Sequential PBE calculations in VASP 6.6.1 are used to identify, among 10 chlorine-doped crystals, a crystal with a substitution energy of 4.28 eV within 0.20 eV.

Earlier calculations give the change in volume per atom of each candidate:

| candidate | crystal structure | defect | change in volume (%) |
|---|---|---|---|
| MgZnO2 | P-6m2 | Cl-doped, cell of 32 atoms | 5.65 |
| MgPbSeS | R3m | Cl-doped, cell of 28 atoms | 0.95 |
| Zn3SeS2 | Cm | Cl-doped, cell of 36 atoms | 1.28 |
| RhO2 | P4_2/mnm | Cl-doped, cell of 24 atoms | 4.34 |
| TaNb3O8 | Cmmm | Cl-doped, cell of 24 atoms | 3.91 |
| Zn3Se2S | P3m1 | Cl-doped, cell of 24 atoms | 2.23 |
| ZnBe3O4 | Amm2 | Cl-doped, cell of 32 atoms | 6.39 |
| ZrMoN2 | P-6m2 | Cl-doped, cell of 36 atoms | 5.15 |
| YB2C2 | P4/mbm | Cl-doped, cell of 30 atoms | 6.06 |
| NbMoCN | P3m1 | Cl-doped, cell of 36 atoms | 2.68 |

Among chlorine-doped crystals, previous calculations indicate that those with a larger change in volume per atom mostly have a higher substitution energy, which is used to select the next candidate.

Initial candidate: Cl-doped Zn3SeS2, with 1.22 eV. The value falls short of the target. Cl-doped ZrMoN2, whose change in volume per atom is larger at 5.15 %, is calculated next. It gives 3.37 eV. The result is too low. Next is a crystal with a larger change in volume per atom: Cl-doped YB2C2, with 6.06 %. It gives 5.23 eV. From a linear fit to the last two results, the target corresponds to a change in volume per atom near 5.60 %. Cl-doped MgZnO2, at 5.65 %, is calculated next: 4.16 eV. With this result, the crystal matching the target of 4.28 eV is found.